Searching crystals that contain phosphorus for a target band gap

The aim is to find, among 13 crystals that contain phosphorus, a crystal whose band gap is 5.7 eV within 0.2 eV. Each candidate is calculated in turn with PBE in GPAW 26.7.0. Geometries come from a prior relaxation with PBEsol. The table gives the mean atomic mass, already known, for every candidate.

```
candidate     structure  mean atomic mass (u)
P2O5               Fdd2                  20.3
AlGa5As2P4           Cm                  54.1
TaNb3P4              C2                  72.9
Al2AsP               Cc                  40.0
SnP           rock salt                  74.8
Ga3P2N               Cc                  47.5
Cd3BiP             Cmme                 115.4
Ga2In2AsP3           Pm                  67.1
In6Sb2AsP3           Pm                  91.7
BaPCl              I4mm                  67.9
Al4Sb3P            Amm2                  63.0
Ca2MgP2H4O10        P-1                  17.4
Li2PbAsP           P4mm                  65.4
```

The choice rests on earlier results for crystals that contain phosphorus, in which a higher mean atomic mass mostly comes with a smaller band gap.

The first calculation, for Ga2In2AsP3, gives 0.3 eV. The value falls short, so the next candidate has a lower mean atomic mass: Ca2MgP2H4O10 (17.4 u), giving 5.7 eV. This crystal is the one that was looked for, so the search ends here.